Finding the share of Se replaced by S that gives Mg5TeSe4 (I4/m) the band gap we want

To find the share of Se replaced by S at which the band gap of Mg5TeSe4 (I4/m) comes to 3.5 eV (within 0.1 eV), I did a series of M06 calculations with VASP. Before these calculations, I relaxed the structures with HSE06. Keep in mind that the calculations can only be done at 0, 25, 50, 75 and 100 %.

The first run, at 100 %, gave 3.8 eV.

After the first result came back too high at an end of the range, the search could only go one way. 75 % was next in line and returned 3.5 eV.

That was close enough, so the search ended after two runs.